Adjusting the density of Pb3SeS2 (P-3m1) by biaxial strain in the (0001) plane

The question for Pb3SeS2 (P-3m1) is at which biaxial strain in the (0001) plane its density reaches 7.99 g/cm³, within 0.01 g/cm³. We answer it with WC calculations in SIESTA 5.4.2. We cannot choose the setting freely, because runs are possible only at -3, -2, -1 and 0 %.

At 0 %, the starting point, the result is 7.84 g/cm³.

Our current result is too low. We know from physics that stretching a crystal usually lowers its density. This points to -1 % as the next setting, and the calculation gives 7.91 g/cm³.

From a straight line through the two latest points, the target should lie near -2.1 %. The closest setting available, -2 %, yields 7.98 g/cm³.

This result is close enough to the target of 7.99 g/cm³, and the search stops after three runs.